At which biaxial strain in the (010) plane does the strain normal to the plane of LuYTa2O8 (P2) reach -2.352 %, within 0.200 %? I answer this with PBEsol calculations in VASP. I can give results for -2.4, -1.2, +1.2 and +2.4 % only, since these are the settings at which runs are possible.

I start at -1.2 %, which gives 1.191 %. The value so far is too high. Since a crystal that is stretched in a plane usually gets thinner across it, I moved to +1.2 %, which gave -1.188 %. A straight line through the last two runs reaches the target at about +2.4 %. The nearest available setting is +2.4 %, which gives -2.387 %. With this, the search is done. The result is within the tolerance, and it took three runs.